Finding the strain along [001] under uniaxial stress at which Al (fcc) reaches a given transverse strain

The task is to find the strain along [001] under uniaxial stress for which the transverse strain of Al (fcc) equals -0.3 %, allowing 0.1 %. Runs are done with r2SCAN in the unnamed code. Only -2, -1, +1 and +2 % can be run, and nothing else is available.

Run 1, at -2 %, gives 0.5 %. The result is too high, and a crystal that is stretched in one direction usually shrinks across it. Moved to -1 % accordingly, which gives 0.3 %.

A straight line through the last two runs reaches the target at about +2.0 %. Nearest available setting is +2 %, which gives -0.7 %. The last two runs, joined by a straight line, meet the target at roughly +0.8 %. Using +1 %, the nearest available, gives -0.3 %. Inside the tolerance, so search finished. Total: four runs.

For reference, the full list of runs, in the sequence they were done:

```
strain (%)  transverse strain (%)
-2                            0.5
-1                            0.3
2                            -0.7
1                            -0.3
```